# Screening crystals that contain selenium by density

The aim was to find, among 11 crystals that contain selenium, one whose density is 4.542 g/cm³ to within 0.200 g/cm³, calculating candidates one after another with r2SCAN in the unnamed code. Below, each candidate is shown with its known mean atomic mass.

```
candidate         structure  mean atomic mass (u)
Zn3Al3SbAs2Se3           Cm                  65.5
AlGa2Ag3Se6              C2                  80.3
SnSeO                 P2_13                  71.2
Zr2Se3S                P2_1                  75.2
HgSe            zinc blende                 139.8
Hg4Te3Se              P-4m2                 158.0
Be4SeS3               P-43m                  26.4
Al3CuP2Se2            P-4m2                  45.5
Ag2HgGeSe2S2           Fmm2                  88.9
FeCu3Se4              P-43m                  70.3
BeCd3Se2S2             Cmm2                  71.0
```

Earlier results for crystals that contain selenium show that those with a higher mean atomic mass mostly have a higher density, which guides the choice among these candidates. The search began with AlGa2Ag3Se6, with a result of 5.390 g/cm³. This is too high, so we turned to a crystal with a lower mean atomic mass: Zn3Al3SbAs2Se3, whose mean atomic mass is 65.5 u, gives 4.555 g/cm³. Zn3Al3SbAs2Se3 meets the target with 4.555 g/cm³, after two runs in total.